## Searching films with (10-10) faces for a given surface energy

The target is a surface energy of 2.01 J/m², with a tolerance of 0.08 J/m², among 13 films with (10-10) faces. Each candidate is calculated separately with PBE in the unnamed code.

Earlier calculations give the mean nearest-neighbour distance for every candidate, listed below.

```json
[
  {"candidate": "ZnS(10-10)", "crystal structure": "P6_3mc", "film": "16.7 Å", "mean nearest-neighbour distance (Å)": 2.3061},
  {"candidate": "NiPd5(10-10)", "crystal structure": "P-3m1", "film": "7.2 Å", "mean nearest-neighbour distance (Å)": 2.6282},
  {"candidate": "MgAl(10-10)", "crystal structure": "R-3m", "film": "8.8 Å", "mean nearest-neighbour distance (Å)": 2.8746},
  {"candidate": "LiMgP(10-10)", "crystal structure": "P-62m", "film": "17.0 Å", "mean nearest-neighbour distance (Å)": 2.5399},
  {"candidate": "AuSn(10-10)", "crystal structure": "NiAs type", "film": "11.5 Å", "mean nearest-neighbour distance (Å)": 2.8415},
  {"candidate": "Sc2InN3(10-10)", "crystal structure": "P-3m1", "film": "8.4 Å", "mean nearest-neighbour distance (Å)": 2.0957},
  {"candidate": "CrSb(10-10)", "crystal structure": "NiAs type", "film": "10.4 Å", "mean nearest-neighbour distance (Å)": 2.7255},
  {"candidate": "NiPdSi(10-10)", "crystal structure": "P-62m", "film": "21.2 Å", "mean nearest-neighbour distance (Å)": 2.3647},
  {"candidate": "MoN(10-10)", "crystal structure": "P6_3/mmc", "film": "7.4 Å", "mean nearest-neighbour distance (Å)": 2.1214},
  {"candidate": "TiTaN2(10-10)", "crystal structure": "P-3m1", "film": "12.7 Å", "mean nearest-neighbour distance (Å)": 2.1385},
  {"candidate": "CuAu5Sn6(10-10)", "crystal structure": "P-3m1", "film": "3.8 Å", "mean nearest-neighbour distance (Å)": 2.7344},
  {"candidate": "HfOs2(10-10)", "crystal structure": "P6_3/mmc", "film": "4.5 Å", "mean nearest-neighbour distance (Å)": 2.6363},
  {"candidate": "VMoN2(10-10)", "crystal structure": "P6_3/mmc", "film": "4.8 Å", "mean nearest-neighbour distance (Å)": 2.0173}
]
```

The choice follows a trend seen in earlier results for films with (10-10) faces: those with a larger mean nearest-neighbour distance mostly have a lower surface energy.

1. The search begins with Sc2InN3(10-10), which gives 2.60 J/m².
2. Too high. The next candidate is ZnS(10-10), whose mean nearest-neighbour distance is larger at 2.3061 Å, and it gives 0.51 J/m².
3. The straight line through the two most recent results crosses the target at a mean nearest-neighbour distance of about 2.1551 Å. TiTaN2(10-10), at 2.1385 Å, is the closest candidate left and gives 1.87 J/m².
4. Linearly, the last two results point to a mean nearest-neighbour distance near 2.1212 Å. The next candidate is MoN(10-10), whose mean nearest-neighbour distance of 2.1214 Å is nearest, and it gives 2.01 J/m².

With 2.01 J/m², MoN(10-10) meets the target, reached in four runs.